At what thickness of a film with (10-10) faces does the ionisation energy of ZnTe (wurtzite) come to 5.218 eV (within 0.010 eV)? To find out, we ran PBEsol calculations in GPAW. The available settings are 3.7, 7.4, 11.1 and 14.8 Å, and no others can be run.

Starting at 14.8 Å, we get 5.146 eV.

The first run already used the setting at one end of the range, and the result came out too low. That leaves only the settings on one side, so the next run uses 7.4 Å, which gives 5.212 eV. The target of 5.218 eV is met within the tolerance, and the search ends here.